Sought: a crystal, out of 10 films that contain magnesium, whose surface energy is within 0.1 J/m² of 0.9 J/m². Method: PET-OMat-S. Program: UPET. One candidate per run. Earlier calculations give the following values of the mean nearest-neighbour distance for the candidates.

```
candidate,crystal structure,film,mean nearest-neighbour distance (Å)
MgGaN(100),P4/nmm,7.9 Å,1.944
Mg4Se3S(11-20),P-6m2,8.9 Å,2.530
Mg2CdO3(10-10),P-3m1,10.8 Å,2.048
CsMgCl3(11-20),P6_3/mmc,14.9 Å,2.713
CaMgSi(001),Pnma,12.4 Å,2.796
Mg3ZnO4(11-20),R-3m,6.0 Å,2.013
Mg4ZnPd(100),C2/m,10.0 Å,2.763
Mg2Zn2CdS5(11-20),R3m,7.9 Å,2.357
Ca2LiMg(110),Heusler,8.4 Å,3.354
MgZn2N2(10-11),P-3m1,5.1 Å,2.086
```

Trend for films that contain magnesium from earlier results: larger mean nearest-neighbour distance, mostly lower surface energy. The search follows this trend.

First, Mg2Zn2CdS5(11-20) is calculated, giving 0.4 J/m².

Below target, so the next choice is Mg3ZnO4(11-20), with a smaller mean nearest-neighbour distance of 2.013 Å. It yields 1.9 J/m².

Linear estimate from the last two points: target at a mean nearest-neighbour distance of about 2.242 Å. Closest remaining candidate: MgZn2N2(10-11), at 2.086 Å. Result: 0.9 J/m².

With a deviation from 0.9 J/m² inside the tolerance, this crystal is the one sought.